Sifting through films that contain phosphorus for a given ionisation energy

Which of 12 films that contain phosphorus has an ionisation energy of 5.02 eV, within 0.03 eV? Calculations with r2SCAN in VASP, one candidate at a time, can find out.

For every candidate, the mean nearest-neighbour distance is known from previous calculations:

```
candidate       crystal structure    film  mean nearest-neighbour distance (Å)
AlTlAsP(11-20)               P3m1  12.3 Å                                2.453
Al2GaAs2P(010)               Imm2   5.9 Å                                2.394
Ga5As2P3(100)                  C2  13.1 Å                                2.405
In3AsPN(11-20)               P3m1   6.0 Å                                2.345
AlB3P2N2(010)                  Cm   4.6 Å                                1.652
Al4InSb4P(100)                I-4  14.4 Å                                2.575
Ga3As2P(010)                 Imm2   5.9 Å                                2.392
AlGa2InP4(010)                 Cm   5.9 Å                                2.351
AlInSbP(11-20)                R3m   6.5 Å                                2.466
In3SbAsP(010)                  Cm   8.7 Å                                2.602
AlGaPN(11-20)                P3m1   8.7 Å                                1.995
Ga2In3P5(100)                  C2  13.5 Å                                2.425
```

Guided by earlier results for films that contain phosphorus, the search relies on the finding that those with a larger mean nearest-neighbour distance mostly show a lower ionisation energy.

The first candidate is In3AsPN(11-20), and its ionisation energy comes out as 5.14 eV. Above the target, then. Next in line is AlTlAsP(11-20), chosen for its larger mean nearest-neighbour distance of 2.453 Å, and it gives 4.99 eV. This is the crystal the search was looking for, found after two runs.